I tried to identify which of 14 crystals that contain vanadium has a density matching 11.903 g/cm³ within 0.300 g/cm³. For this I ran MACE-MPA-0 calculations in MACE, one candidate at a time. Since the mean atomic mass was already available for all candidates, I collected it in this table.

| candidate | structure | mean atomic mass (u) |
|---|---|---|
| ScNb2VB4 | Amm2 | 40.62 |
| Ti3V3Si2Ge | P-62m | 47.25 |
| Li2TaVGa2S8 | C2/m | 45.84 |
| VCrW2N4 | Pmm2 | 65.83 |
| TiTaVC | R3m | 72.94 |
| VFeSb | half-Heusler | 76.18 |
| TaVS4 | Cmmm | 60.02 |
| HfVCoSi2 | I-4m2 | 68.91 |
| VMo3Si4Ge4 | Imm2 | 61.80 |
| Hf3VCN3 | I4mm | 80.06 |
| VCoNiSi3 | R3m | 42.14 |
| Nb4VCr2N7 | C2/m | 44.61 |
| VInO3 | R32 | 42.75 |
| VW2Si5Ge | Cm | 70.19 |

Earlier results for crystals that contain vanadium show that those with a higher mean atomic mass mostly have a higher density. I used this to guide my choice.

1. My first calculation was for TiTaVC, with a result of 8.702 g/cm³.
2. The value was too low. I therefore picked Hf3VCN3, with a higher mean atomic mass of 80.06 u, and got 11.766 g/cm³.

So this is the crystal I was searching for, and I stopped at this point.